Among 16 crystals that contain zinc, a crystal with an effective electron mass of 0.574 mₑ (tolerance 0.010 mₑ) was sought. Each candidate was calculated in turn with PBE+D4 in CP2K 2026.2. The table below records the band gap of each candidate, as obtained in earlier calculations.

```
candidate,band gap (eV)
Zn3HgSe2S2 (P3m1),0.725
MgZn3CdTe5 (R3m),0.924
Zn8Te4SeS3 (I-4m2),0.897
Rb4SrMgZn2F12 (I4/mmm),4.598
Mg5ZnO6 (Cmmm),2.504
ZnCd3Te2Se2 (Pm),0.388
ZnCd3Te2S2 (Cmm2),0.504
MgZn2CdO4 (Amm2),0.718
MgZnSe2 (R3m),1.537
Zn2CdSe2S (I-4m2),1.049
MgZn2Se3 (I-4m2),1.590
MgZn2O3 (I-4m2),1.362
ZnCd3Te2Se2 (Cmm2),0.503
Zn2HgSe2S (I-4m2),0.389
ZnSiN2 (R3m),0.917
SrZnAsF (P4/nmm),0.722
```

The candidates were ordered using a trend found in earlier results for crystals that contain zinc: those with a larger band gap mostly had a larger effective electron mass. The initial candidate, Zn8Te4SeS3, yielded an effective electron mass of 0.113 mₑ. Since the value fell short of the target, Rb4SrMgZn2F12 was chosen for its larger band gap of 4.598 eV. The result was 0.569 mₑ. This crystal matched the requirement, and the search ended after two runs.